Which of 10 crystals of space group Pm has a minimum direct gap of 2.589 eV, within 0.080 eV? The minimum direct gap is calculated for one candidate at a time with r2SCAN+D3(BJ) in the unnamed plane-wave code.

The table below gives the known mean atomic mass of every candidate.

```
candidate    mean atomic mass (u)
HfTiO6                         40
Ta3NbO10                       57
TiPtSe2S2                      78
PtSnSe2S2                      89
CdSnO2                         66
MgSnO2                         44
GaIn3Se3S                      85
Ta3VO10                        54
In2Bi2Te3S3                   113
Ga3AlN4                        37
```

Earlier results for crystals of space group Pm show that a higher mean atomic mass mostly goes with a smaller minimum direct gap. This guides the choice of candidates.

The first run is for Ta3VO10. Its minimum direct gap is 1.940 eV. Below the target. The search turns to Ga3AlN4, whose mean atomic mass is 37 u, a lower value. Its result is 2.951 eV. A straight line through the last two results puts the target at a mean atomic mass of about 43 u. Of the candidates left, MgSnO2 comes nearest, with 44 u. It gives 2.603 eV. The crystal meets the target. No further candidates are needed.